Which biaxial strain in the (0001) plane gives Si (P6_3/mmc) a volume per atom of 20.123 Å³? A deviation of up to 0.070 Å³ is accepted. The volume per atom is calculated with PBEsol in Quantum ESPRESSO. Calculations can be done for 0, +1, +2 and +3 % and for no other setting.

The first setting tried is +1 %. It yields 20.338 Å³. So far the result is too high. We know that stretching a crystal usually gives it more volume. That points to 0 %, which gives 20.006 Å³. The search ends without a match. The target, 20.123 Å³, lies between the results for 0 % and +1 %, and both miss the tolerance. Closest: 0 %, giving 20.006 Å³. Linear interpolation puts the target near +0.4 %.